Among 13 crystals that contain germanium, one with a band gap of 3.36 eV within 0.20 eV is sought. r2SCAN calculations in VASP 6.6.1 treat one candidate at a time. Before these calculations, all structures had been relaxed with LDA.

The candidates and their mean atomic masses, known in advance:

```json
[
  {"candidate": "In2CdGeO6 (P-6m2)", "mean atomic mass (u)": 51},
  {"candidate": "Zn4Si3GeSb8 (P-4)", "mean atomic mass (u)": 87},
  {"candidate": "GePb (R-3m)", "mean atomic mass (u)": 140},
  {"candidate": "Sc2GeTe2S2 (I-4m2)", "mean atomic mass (u)": 69},
  {"candidate": "Zn4Si3GeAs8 (P-4)", "mean atomic mass (u)": 64},
  {"candidate": "BaGe2Sn (Cmcm)", "mean atomic mass (u)": 100},
  {"candidate": "CoNi3Ge8 (P4/mmm)", "mean atomic mass (u)": 68},
  {"candidate": "LaGe2 (P6/mmm)", "mean atomic mass (u)": 95},
  {"candidate": "HfTiSiGeO8 (I-4m2)", "mean atomic mass (u)": 38},
  {"candidate": "MgGeN2 (Pna2_1)", "mean atomic mass (u)": 31},
  {"candidate": "SiGeO4 (P-42_1m)", "mean atomic mass (u)": 27},
  {"candidate": "Na2GeO3 (Cmc2_1)", "mean atomic mass (u)": 28},
  {"candidate": "Si7Ge8C (Cm)", "mean atomic mass (u)": 49}
]
```

Earlier results for crystals that contain germanium show that those with a higher mean atomic mass mostly have a smaller band gap. This trend guides the choice of candidates, and it applies only to crystals that contain germanium. The search begins with Zn4Si3GeAs8, whose band gap comes out at 1.13 eV. This is too low, so a crystal with a lower mean atomic mass is next: SiGeO4, with 27 u. It gives 4.07 eV. A straight line through the last two results puts the target at a mean atomic mass of about 36 u. HfTiSiGeO8 comes nearest among those left (38 u) and gives 3.38 eV. This matches the target of 3.36 eV within the tolerance, so the crystal is the one looked for.